Among 9 crystals of space group R-3m, one with an elastic constant C12 of 103.0 GPa is sought. The tolerance is 3.0 GPa. Candidates are calculated one after the other with PET-OMat-S in UPET.

The table below shows the volume per atom for each candidate. These values come from earlier calculations.

```
candidate   volume per atom (Å³)
Li2Zn4NiPt                13.458
Y2BiSb                    30.842
Cu6Pt                     12.568
Hf5CN4                    11.845
LiY3Mg2Pd2                23.947
ZrSiS4                    18.101
In2SeN                    18.709
GdYAs2                    25.240
Cs4CrPtF12                21.666
```

Earlier results for crystals of space group R-3m show a trend. Those with a larger volume per atom mostly have a lower elastic constant C12. This guides the choice. The rule applies only to crystals of space group R-3m. The search starts with Cs4CrPtF12. The result is 10.7 GPa. The value falls short. A smaller volume per atom should help. Hf5CN4 has 11.845 Å³ and gives 144.0 GPa. Linear estimate: the target lies at a volume per atom of about 14.866 Å³. Among those left, Li2Zn4NiPt is closest, with 13.458 Å³. It gives 67.8 GPa. A linear estimate from the last two results points to a volume per atom near 12.713 Å³. The closest candidate left is Cu6Pt, with 12.568 Å³. Its result is 110.6 GPa. After four runs, the search stops. The wanted crystal should have a volume per atom from 12.568 Å³ to 13.458 Å³. That follows from the results and the rule used so far. No candidate left to try lies in this interval. The closest result is that of Cu6Pt, with 110.6 GPa.